# Using the thickness of a film with (100) faces to bring the mean nearest-neighbour distance of WMoSi2Ge2 (C2/m) to a chosen value

We wanted to find the thickness of a film with (100) faces at which WMoSi2Ge2 (C2/m) had a mean nearest-neighbour distance of 2.6070 Å, give or take 0.0030 Å. For that we ran PET-OMat-S in UPET. Only the settings 4, 8, 12 and 16 Å are admissible for the calculations.

Our first try was at 8 Å, which came out at 2.5882 Å. The value was below the target, but a single point did not show the direction, so we tried 4 Å next and got 2.5534 Å. The result moved away from the target, so 12 Å, on the other side, came next. It gave 2.6063 Å. That was within the tolerance, so we stopped there.